The question is which of 11 films with (111) faces has an electron affinity of 1.9 eV. A tolerance of 0.1 eV is allowed. Each candidate is calculated one at a time with PBEsol in Quantum ESPRESSO.

Each candidate's band gap was calculated before. The values are listed here.

| candidate | crystal structure | film | band gap (eV) |
|---|---|---|---|
| Ca2OsH6(111) | Fm-3m | 4.1 Å | 2.681 |
| Ge(111) | diamond | 9.8 Å, H-capped | 0.422 |
| Na3LiO2(111) | – | 13 Å, Li at the surface | 2.145 |
| Si3H(111) | – | 10 Å, H-capped, H at the surface | 1.014 |
| Cs2SnI6(111) | Fm-3m | 6.7 Å | 0.560 |
| Si3Br(111) | – | 10 Å, H-capped, Br at the surface | 0.759 |
| PbF2(111) | fluorite | 10.2 Å | 4.160 |
| Ag2O(111) | – | 11 Å, O at the surface | 0.389 |
| Si3F(111) | – | 9 Å, H-capped, F at the surface | 0.766 |
| Na2Te(111) | antifluorite | 8.4 Å | 2.185 |
| Ge4Cl(111) | – | 13 Å, H-capped, Cl at the surface | 0.193 |

We limit the rule to films with (111) faces. For these, earlier results show that a larger band gap mostly means a smaller electron affinity. The next candidate is chosen accordingly.

First candidate: Ge4Cl(111), with an electron affinity of 5.7 eV. The result lies above the target. So we move to a larger band gap. Ca2OsH6(111), with 2.681 eV, gives 1.1 eV. Draw a straight line through the last two points. It meets the target near a band gap of 2.248 eV. Na2Te(111) is closest, at 2.185 eV, and yields 2.0 eV. That is the crystal we wanted. The search took three runs.